Calculations with Stillinger-Weber in LAMMPS 22 Jul 2025 were used to determine the biaxial strain in the (0001) plane at which the strain normal to the plane of Zn4CdS5 (R3m) reaches 2.247 %, within 0.200 %. No settings other than -2.4, -1.2, +1.2 and +2.4 % were considered in the calculations.

First, a run at +1.2 % is performed, giving -1.085 %. The next run used -1.2 %, which gave 1.148 %. This setting was chosen on the side indicated by physics, since a crystal that is stretched in a plane usually gets thinner across it and the preceding value was too low.

The target is estimated at about -2.4 % by a straight line through the two latest runs. The nearest setting that can be used is -2.4 %, and it gives 2.355 %. This value lies within the tolerance, so the search was concluded after three runs.